**Screening crystals that contain antimony for a target volume per atom**

We search 10 crystals that contain antimony for a volume per atom of 31.383 Å³. The tolerance is 0.300 Å³. Candidates are calculated one after the other with revPBE+D3(BJ) in SIESTA. Below, each candidate appears with its known mean atomic mass.

```
candidate	mean atomic mass (u)
In4Sb3P (P-43m)	106.9
Ga3SbAsP (Imm2)	72.8
GaInSb2 (R3m)	107.0
AlInSbAs (Pm)	84.6
In2SbP (P-4m2)	95.6
K2AgSbCl6 (Fm-3m)	52.1
Ga3SbAs2 (Imm2)	80.1
CsKAgSbCl6 (F-43m)	61.4
In4SbP3 (P-43m)	84.2
InSb (zinc blende)	118.3
```

In earlier results for crystals that contain antimony, a larger volume per atom mostly comes with a higher mean atomic mass. Candidates are chosen with this in mind.

For InSb, the first candidate, the volume per atom is 34.981 Å³. Since the value is too high, we try In2SbP. Its mean atomic mass of 95.6 u is lower. The result is 30.033 Å³. By a straight line through the last two points, the target lies near a mean atomic mass of 101.8 u. We take In4Sb3P, with 106.9 u, and obtain 32.432 Å³. The search found no matching crystal. Judging by the results and the guiding rule, the wanted mean atomic mass lies between 95.6 u and 106.9 u. The untried candidates all fall outside these limits. Of the computed crystals, In4Sb3P came nearest, at 32.432 Å³.